## A crystal of the required minimum direct gap among crystals of four elements

The target was a minimum direct gap of 2.27 eV, with a tolerance of 0.07 eV, and the candidates were 8 crystals of four elements. Each run used HSE06 in the unnamed code and covered a single candidate.

Earlier calculations had given the mean nearest-neighbour distance for every candidate. These values are collected in the following table.

| candidate | mean nearest-neighbour distance (Å) |
|---|---|
| MgSn3C4N8 (R-3m) | 1.53 |
| HfMnIrGe (F-43m) | 2.67 |
| In2Cu2Te3S (C2) | 2.49 |
| CdAg2SiS4 (I-42m) | 2.30 |
| Cu2ZnSnSe4 (I-42m) | 2.46 |
| YGaCO (P6_3mc) | 2.05 |
| Al2Cu2SeS3 (C2) | 2.30 |
| BaAgSeF (P4/nmm) | 2.71 |

For crystals of four elements, earlier results indicated that a larger mean nearest-neighbour distance mostly went with a smaller minimum direct gap. We used this to choose among the candidates.

The search started with HfMnIrGe. Its minimum direct gap was 1.10 eV.

The value lay below the target, so the search moved to a smaller mean nearest-neighbour distance. For CdAg2SiS4, with 2.30 Å, the calculation gave 2.26 eV.

This crystal met the target within the tolerance, and the search ended after two runs.